At what share of Se replaced by S does the formation energy of In2TeSe (single layer) reach -0.4326 eV/atom, to within 0.0004 eV/atom? In this example we answer that question with MACE-MPA-0 calculations in MACE. Each calculation has to use one of the settings listed here: 0, 33.3, 66.7 and 100 %.

We begin at 0 %, which gives -0.4410 eV/atom. As the first run was made at an end of the range and fell short, there is just one direction left to explore. Trying 33.3 % gives -0.4369 eV/atom. A linear estimate from the last two runs points to about 68 %. The nearest setting we can use is 66.7 %, and it gives -0.4335 eV/atom. We are getting closer, but not yet there. Going further, to 100 %, gives -0.4325 eV/atom. This is near enough to -0.4326 eV/atom, so we stop after four runs.